At which biaxial strain in the (001) plane does the density of Ge (diamond) come to 5.245 g/cm³, within 0.020 g/cm³? PBEsol calculations in GPAW were used to find out. No runs could be made outside the settings -2.4, -1.2, 0, +1.2 and +2.4 %.

At −2.4 %, the initial run yielded 5.405 g/cm³.

Because stretching a crystal usually lowers its density, and because the value so far was too high, the search continued with −1.2 %. This run gave 5.322 g/cm³.

The last two runs, joined by a straight line, indicated about −0.1 %. At 0 %, the closest available, the result was 5.243 g/cm³.

The tolerance was met, and the search ended here.